For BaPtP (P2_13), the strain along [111] under uniaxial stress giving a volume per atom of 22.76 Å³ within 0.02 Å³ is located with PET-OMAD-S calculations in UPET. Calculations can be carried out only at -3, -1.5, 0, +1.5 and +3 %.

A first run is made at 0 %, giving 22.99 Å³. It is known that stretching a crystal usually gives it more volume. With the current value too high, -3 % was therefore chosen next, and 22.75 Å³ was obtained.

With this, 22.76 Å³ is matched within the tolerance after two runs, and the search is closed. An exact 22.76 Å³ would correspond to about -2.87 %, as interpolated between the runs.